### Which of the crystals of 5 elements has the wanted elastic constant C33?

Here the question is which of 12 crystals of 5 elements reaches an elastic constant C33 of 332.7 GPa, within 10.0 GPa. The candidates are calculated with SevenNet-l3i5+D3(BJ) in SevenNet 0.13.0, one at a time.

Earlier calculations already give the formation energy of each candidate, as listed in the table below.

<table>
<tr><th>candidate</th><th>structure</th><th>formation energy (eV/atom)</th></tr>
<tr><td>Al4In4Sb4As3P</td><td>R3m</td><td>-0.1730</td></tr>
<tr><td>Sr2Ca2BiSbO</td><td>I4mm</td><td>-1.6723</td></tr>
<tr><td>KCdCClO3</td><td>P-6m2</td><td>-1.5565</td></tr>
<tr><td>ZrHfSiGeO8</td><td>I-4</td><td>-2.8921</td></tr>
<tr><td>Y2AlGa3In2O12</td><td>R3</td><td>-2.3304</td></tr>
<tr><td>LiNbAgSbO6</td><td>R3</td><td>-1.7364</td></tr>
<tr><td>ScZrTiTaO8</td><td>I-4</td><td>-3.1588</td></tr>
<tr><td>NaLiNbSbO6</td><td>R3</td><td>-2.0869</td></tr>
<tr><td>KLiTaNbO6</td><td>R3</td><td>-2.5675</td></tr>
<tr><td>KCdHCO3</td><td>P-6m2</td><td>-1.2234</td></tr>
<tr><td>Na2InH4IO4</td><td>P4/nmm</td><td>-1.3409</td></tr>
<tr><td>KLiNbSbO6</td><td>R3</td><td>-2.0482</td></tr>
</table>

Earlier results for crystals of 5 elements show that those with a higher formation energy mostly have a lower elastic constant C33, and this guides the choice of candidates.

We begin with KCdHCO3. Its elastic constant C33 comes out as 102.8 GPa. That is too low, so the next candidate should have a lower formation energy: ZrHfSiGeO8, at -2.8921 eV/atom. It gives 331.9 GPa. That is close enough to 332.7 GPa, and the search ends with this crystal.